We searched for the biaxial strain in the (001) plane that brings the density of Sc4InN5 (C2/m) to 5.298 g/cm³ within 0.010 g/cm³, calculating each setting with PET-MAD-S 1.6 in UPET. The available runs are restricted to -1.6, -0.8, 0, +0.8 and +1.6 %, and intermediate settings were not computed.

We started at 0 %, which gives 5.238 g/cm³. Given that stretching a crystal usually lowers its density, a value that is too low points toward -1.6 %, and the run there gave 5.361 g/cm³.

By a linear estimate from the last two results the target lies near -0.78 %, so the next run was at -0.8 %, the closest available, giving 5.299 g/cm³. The result falls within the tolerance, so no further runs are needed. In total the search took three runs.